A crystal with the target electron affinity among films that contain antimony

I looked for a crystal among 11 films that contain antimony with an electron affinity of 3.981 eV, within 0.060 eV, calculating the electron affinity for one candidate at a time with PBEsol in Quantum ESPRESSO.

The table below gives the mean nearest-neighbour distance of every candidate, taken from earlier calculations.

| candidate | crystal structure | film | mean nearest-neighbour distance (Å) |
|---|---|---|---|
| GaInBiSb(11-20) | R3m | 9.1 Å | 2.73 |
| GaSb(10-10) | wurtzite | 7.5 Å | 2.61 |
| SrSb2O6(10-11) | P-31m | 3.5 Å | 2.00 |
| AlIn2Sb3(11-20) | P3m1 | 9.1 Å | 2.73 |
| NaSbO3(100) | Pnma | 8.2 Å | 2.01 |
| Na2BiSbS4(11-20) | – | 8 Å, Sb at the surface | 2.59 |
| Sb4Te3Se3(010) | C2/m | 6.2 Å | 2.75 |
| Ga2In2SbAs3(010) | Cm | 10.6 Å | 2.53 |
| Ge2Sb2Te5(010) | Cm | 6.0 Å | 2.74 |
| Ga2In2SbAsN2(11-20) | – | 7 Å, Sb at the surface | 2.17 |
| Rb3Sb(0001) | P6_3/mmc | 22.3 Å | 3.67 |

In earlier results for films that contain antimony, the ones whose mean nearest-neighbour distance is larger mostly have an electron affinity that is smaller. This trend, which I apply only within films that contain antimony, guided the choice.

The electron affinity of GaSb(10-10), the first candidate, is 4.074 eV.

To bring the result down, I turned to GaInBiSb(11-20), which has a larger mean nearest-neighbour distance of 2.73 Å. Its result is 3.950 eV.

This crystal is therefore the one I was looking for.